This report tracks a search for the thickness of a film with (0001) faces that brings the minimum direct gap of MgSiO3 (R-3) to 4.225 eV within 0.008 eV, using revTPSS in VASP 6.6.1. The structures used here had been relaxed with r2SCAN. At present, runs can be done only at 4.6, 9.1, 13.7 and 18.3 Å.

The first run, at 13.7 Å, gives 4.250 eV.

This is too high, and one run does not show which way to go, so a second run follows at 18.3 Å. It gives 4.268 eV.

The last step went the wrong way, so the next run is at 9.1 Å, on the other side. It gives 4.230 eV.

The result meets the target of 4.225 eV within tolerance, and the search is complete.